The question is which biaxial strain in the (001) plane gives Si3Sn (P-4m2) a mean nearest-neighbour distance of 2.424 Å, allowing a deviation of 0.002 Å. I answer it with the unnamed code, at the LDA level. The available settings are limited to -1.6, -0.8, 0, +0.8 and +1.6 %. No other settings can be run.

At −0.8 % the result is 2.408 Å. Because stretching a crystal usually moves its atoms apart, a value that is too low tells me which side to search. I choose 0 % and obtain 2.416 Å. Drawing a straight line through the two latest results, I expect the target at roughly +0.80 %. The nearest setting I can use is +0.8 %. It gives 2.424 Å. This is within the tolerance, so I stop here.

Below, in order of execution, are all the runs covered in this entry.

| strain (%) | mean nearest-neighbour distance (Å) |
|---|---|
| −0.8 | 2.408 |
| 0 | 2.416 |
| 0.8 | 2.424 |